To find a crystal among 15 crystals that contain nitrogen whose bulk modulus equals 285.09 GPa within 9.00 GPa, we calculated the bulk modulus candidate by candidate using PET-MAD-S 1.6 in UPET. The following table gives, for each candidate, the volume per atom known from earlier calculations.

```
candidate,structure,volume per atom (Å³)
Ga3AsPN,Cm,17.6
Ta4NbN5,P-6m2,10.8
V4N3O,Pm-3m,8.7
Al3PN2,P3m1,13.2
GaInSbN,R3m,21.7
Zr2HfTiN4,Pmm2,11.4
BaGe6N8,Imm2,13.8
TiMoN,I-4m2,12.0
La2SeNF,C2/m,22.2
HfNbN2,Pmm2,11.3
ScAl2GaN4,Pm,11.6
Zr2HfCN2,Imm2,12.3
TaMo2CN2,P-6m2,10.5
ScAl4InN6,Cm,11.7
YScInN3,Imm2,12.9
```

Earlier results for crystals that contain nitrogen show that those with a larger volume per atom mostly have a lower bulk modulus, and this trend guided the choice among the candidates.

The search started with La2SeNF, whose bulk modulus comes out as 62.15 GPa. The value falls short of the target, and we therefore selected TaMo2CN2, whose volume per atom of 10.5 Å³ is smaller. Its calculation gives 286.26 GPa. Its value matches the target of 285.09 GPa within the tolerance, so this is the crystal that was sought.